The goal is an ionisation energy of 5.888 eV, within 0.100 eV. The candidates are 10 films that contain zinc. We compute them one by one using PBEsol in GPAW 26.7.0. First, the known values. Earlier calculations give each candidate's mean nearest-neighbour distance, as listed here.

| candidate | crystal structure | film | mean nearest-neighbour distance (Å) |
|---|---|---|---|
| NaZnAs(100) | P4/nmm | 10.3 Å | 2.6631 |
| ZnSiAs2(110) | I-42d | 5.9 Å | 2.3530 |
| NaZnP(100) | P4/nmm | 12.0 Å | 2.5843 |
| ZnHgSeS(11-20) | R3m | 4.1 Å | 2.3414 |
| MgZn2S3(11-20) | P3m1 | 3.9 Å | 2.2517 |
| ZnHgS2(11-20) | P3m1 | 5.9 Å | 2.3231 |
| ZnSiN2(11-20) | R-3m | 5.6 Å | 1.8316 |
| CdZnS2(11-20) | P3m1 | 3.9 Å | 2.2943 |
| Zn2CdHgS4(010) | Cm | 9.9 Å | 2.3403 |
| ZnCdSe2(11-20) | R3m | 6.2 Å | 2.4492 |

Earlier results for films that contain zinc show a trend. Those with a larger mean nearest-neighbour distance mostly have a lower ionisation energy. We use this to guide the choice.

1. The search begins with ZnHgS2(11-20). Its ionisation energy is 6.000 eV.
2. The result is too high, so the next mean nearest-neighbour distance should be larger. ZnSiAs2(110) has 2.3530 Å. It gives 5.223 eV.
3. Below target. We go to Zn2CdHgS4(010), with its smaller mean nearest-neighbour distance of 2.3403 Å, and get 5.877 eV.

This is close enough to 5.888 eV. So this crystal is the one we wanted.